At which strain along [100] under uniaxial stress does the volume per atom of Li5TaO5 (C2/m) reach 9.68 Å³, within 0.01 Å³? Calculations with PET-MAD-S 1.6 in UPET 0.3.1 answer this. Only the values -0.75, 0, +0.75 and +1.5 % can be sampled in the calculations.

We start at +1.5 %. The result is 9.78 Å³. The last value was too high. It is known that stretching a crystal usually gives it more volume. This points to +0.75 % as the next setting. The run gave 9.73 Å³. A linear estimate from the last two runs puts the target near 0.00 %. The closest setting is 0 %. It gives 9.68 Å³. This meets the target of 9.68 Å³ within the tolerance. The search ends.